For TaW2 (Fmmm), the strain along [100] under uniaxial stress that brings the volume per atom to 16.81 Å³ within 0.01 Å³ was sought through calculations with SevenNet-l3i5 in SevenNet. The settings available for the runs are limited to -2, -1, 0, +1 and +2 %.

The calculation at 0 %, the first of the series, gave 16.78 Å³. Because stretching a crystal usually gives it more volume, a value that is too low indicates on which side the next setting should lie. Accordingly, +1 % was tried, with a result of 16.81 Å³. The target is thus reached at +1 %, with 16.81 Å³.